The band gap of Bi2Te3 (single layer) is to reach 0.911 eV within 0.007 eV. The strain along a shortest lattice vector under uniaxial stress needed is found by calculations with PBEsol in VASP 6.6.1. Of all settings, only 0, +1, +2 and +3 % can be used for runs.

At +3 %: 0.803 eV.
Since the first run, at an extreme setting, fell short, the remaining candidates all lie on one side. +1 % gives 0.912 eV.
The search is complete after two runs, as this result lies within tolerance.